At which biaxial strain in its plane does SnSb2Te4 (single layer) have a mean nearest-neighbour distance of 3.087 Å, within 0.001 Å? This is determined with PBE calculations in GPAW 26.7.0. Permitted settings for the runs are -0.8, 0, +0.8 and +1.6 %. Intermediate values are not available.

Starting at 0 % gives 3.078 Å. The current value is too low, and stretching a crystal usually moves its atoms apart. The search therefore moves to +0.8 %. The result there is 3.087 Å. The result lies within the tolerance, and no further runs are needed.